### Matching a target maximum zone-centre phonon frequency without LO shift within crystals with the half-Heusler structure

I want to find which of 15 crystals with the half-Heusler structure has a maximum zone-centre phonon frequency without LO shift of 253.4 cm⁻¹, within 8.0 cm⁻¹. I calculate the maximum zone-centre phonon frequency without LO shift one candidate at a time with PBEsol in VASP 6.6.1. Below is the mean nearest-neighbour distance of each candidate, taken from earlier calculations.

<table>
<tr><th>candidate</th><th>mean nearest-neighbour distance (Å)</th></tr>
<tr><td>ZnAlC</td><td>2.272</td></tr>
<tr><td>ZnInGe</td><td>2.777</td></tr>
<tr><td>ZrPdSi</td><td>2.613</td></tr>
<tr><td>LiAgSe</td><td>2.661</td></tr>
<tr><td>VFeP</td><td>2.288</td></tr>
<tr><td>MgCuSb</td><td>2.670</td></tr>
<tr><td>TiNiSn</td><td>2.541</td></tr>
<tr><td>HfNiGe</td><td>2.504</td></tr>
<tr><td>AlCoNi</td><td>2.349</td></tr>
<tr><td>HfIrAs</td><td>2.626</td></tr>
<tr><td>VCoSi</td><td>2.322</td></tr>
<tr><td>CdHF</td><td>2.294</td></tr>
<tr><td>CaAuAs</td><td>2.809</td></tr>
<tr><td>VFeSi</td><td>2.334</td></tr>
<tr><td>MgCuSn</td><td>2.665</td></tr>
</table>

For crystals with the half-Heusler structure, earlier results suggest that the maximum zone-centre phonon frequency without LO shift is mostly lower when the mean nearest-neighbour distance is larger. I pick the next candidate with this in mind.

The first candidate is ZnAlC, and its maximum zone-centre phonon frequency without LO shift comes out as 269.2 cm⁻¹. The result is too high. Next is CdHF, whose mean nearest-neighbour distance is larger at 2.294 Å, and it gives 559.6 cm⁻¹. The rule of thumb fails for CdHF: the result moved away from the target. Clearly the mean nearest-neighbour distance is not all that matters. I keep searching. To bring the value down I go to a larger mean nearest-neighbour distance: CaAuAs at 2.809 Å gives 209.7 cm⁻¹. Going by a straight line through the last two results, the target lies near a mean nearest-neighbour distance of 2.745 Å. The closest remaining candidate is ZnInGe, at 2.777 Å, which gives 139.2 cm⁻¹. With ZnInGe the value went the wrong way, contrary to the rule of thumb. The mean nearest-neighbour distance alone does not decide it, and I go on. To bring the value up I go to a smaller mean nearest-neighbour distance: TiNiSn at 2.541 Å gives 254.3 cm⁻¹. I stop at TiNiSn, which gives 254.3 cm⁻¹, close enough to 253.4 cm⁻¹. I needed five runs.